Goal for Na2SeO4 (Fddd): find the strain along [001] under uniaxial stress that gives a mean nearest-neighbour distance of 1.894 Å, to within 0.001 Å. Runs are done in VASP at the PBE level. The available settings are 0, +0.8, +1.6 and +2.4 %, and no others can be run.

Run 1, at 0 %, yields 1.875 Å. Current value too low. As stretching a crystal usually moves its atoms apart, +1.6 % is the setting to try now. It gives 1.888 Å.

Drawing a straight line through the two latest results points to roughly +2.34 %. At +2.4 %, the nearest setting, the value is 1.894 Å. That is within the tolerance of the target, so the search stops here.